### A target density of states near the Fermi level among crystals of space group P4mm that contain selenium

We search 10 crystals of space group P4mm that contain selenium for a density of states near the Fermi level of 0.83 states/eV per atom, within 0.02 states/eV per atom. Candidates are calculated one by one with LDA in CP2K 2026.2. We already know the mean nearest-neighbour distances from earlier calculations. They are:

\begin{tabular}{lr}
\hline
candidate & mean nearest-neighbour distance (Å) \\
\hline
Cr2SeS & 2.2956 \\
Fe2TeSe & 2.4187 \\
Cd3SnTeSe3 & 2.7925 \\
Ni4Te3Se & 2.4338 \\
Cr2TeSe & 2.4388 \\
Fe2SeS & 2.1597 \\
Cd3SnTe2Se2 & 2.8341 \\
Co2SeS & 2.1698 \\
Sn2TeSe & 2.9963 \\
Mn2TeSe & 2.3935 \\
\hline
\end{tabular}

A guide for crystals of space group P4mm that contain selenium: when the mean nearest-neighbour distance is larger, the density of states near the Fermi level is mostly lower. Earlier results show this.

First comes Ni4Te3Se, with a result of 0.88 states/eV per atom.

The value is too high. Next comes Cr2TeSe, whose mean nearest-neighbour distance is larger, at 2.4388 Å. It gives 0.83 states/eV per atom.

Cr2TeSe meets the target with 0.83 states/eV per atom, after two runs.